The question is at which biaxial strain in the (100) plane the strain normal to the plane of Al2Ru (Fddd) reaches 0.68 %, within 0.06 %. I answered it with calculations using MACE-MPA-0 in MACE 0.3.16. Settings other than -1, -0.5, +0.5 and +1 % could not be run, so only those values are covered.

First try: -0.5 %, which gives 0.33 %.

So far the result is too low, and a crystal that is stretched in a plane usually gets thinner across it. That points to -1 %, and running it gave 0.66 %. That is within tolerance of the target, so the search stops here.